We looked for the biaxial strain in the (0001) plane that brings the density of CaMg2Sb2 (P-3m1) to 3.770 g/cm³, with a tolerance of 0.007 g/cm³, using PET-OMat-S in UPET. The runs were limited to 0, +1, +2 and +3 %, so no other settings were available to us.

At +3 %, the result is 3.673 g/cm³. Since stretching a crystal usually lowers its density and our value was too low, it made sense to try +1 % next. That run gave 3.769 g/cm³. We stopped here, since this result is within the tolerance. In total the search took two runs.